At which biaxial strain in the (111) plane does the volume per atom of BeSe (zinc blende) reach 16.405 Å³, within 0.040 Å³? We answer this with calculations using PET-OMat-S+D3(BJ) in UPET 0.3.1. Only the following settings can be used in a run: -3, -2, -1 and 0 %.

We start at 0 %. The result is 16.677 Å³.

The next run uses -1 % and gives 16.410 Å³. This choice follows from two facts: the value so far is too high, and stretching a crystal usually gives it more volume.

The result meets the target of 16.405 Å³ within the tolerance. The search stops here.